For Pb2SeS (R-3m), the question is which strain along [0001] under uniaxial stress brings the mean nearest-neighbour distance to 3.043 Å, within 0.001 Å. This is answered by calculations with PBE in GPAW. Runs are limited to 0, +1.5, +3 and +4.5 %, and no intermediate settings are available.

Starting at 0 %, we obtain 3.033 Å. Physically, stretching a crystal usually moves its atoms apart. As the value so far is too low, the next run was made with +1.5 %, which yields 3.038 Å. A straight line through the last two runs reaches the target at about +3.0 %. The nearest available setting is +3 %, which gives 3.044 Å. The deviation from the target is now within the tolerance. In all, three runs were made.